Which share of O replaced by Se gives Sr2TiO4 (I4/mmm) a lattice parameter c of 12.88 Å, to within 0.07 Å? This is determined by calculations with HISS in the unnamed code. No settings other than 0, 2.78, 5 and 12.5 % can be run.

At 12.5 %, the result is 16.47 Å. The value from the first run, taken at a range limit, exceeds the target. The search continues on the one open side with 5 %, which gives 12.91 Å. This is within the tolerance, and the search ends after two runs.